Which of 12 crystals that contain tin has a shear modulus of 19 GPa, within 3 GPa? Each candidate is calculated in turn. The calculations use r2SCAN in VASP 6.6.1. The table below shows the volume per atom for each candidate. These values come from earlier calculations.

```
candidate,structure,volume per atom (Å³)
KLaSn2O6,P4/mmm,13.427
Sn3TeSeS,P3m1,28.367
SiGe2Sn,P-4m2,24.829
HfSiGeSnO8,Pmmm,10.571
Sn3PbS4,Pm-3m,25.067
Si13Sn,R3,20.960
In2CdSnAsP3,Cm,26.292
Cs2SnCl6,Fm-3m,31.829
Be2SiSnSb2As2,P1,23.371
MnNi6Sn,Fm-3m,11.969
Si7Sn,P-4m2,21.701
PdSnS,Pca2_1,19.622
```

The candidates are crystals that contain tin. For such crystals that contain tin, earlier results link a larger volume per atom with a lower shear modulus in most cases. The choice relies on this link.

1. The opening candidate is KLaSn2O6, with a result of 95 GPa.
2. That is too high. The next candidate has a larger volume per atom. It is Sn3TeSeS, with a volume per atom of 28.367 Å³. It gives 18 GPa.

The match is found. The search ends here, after two runs.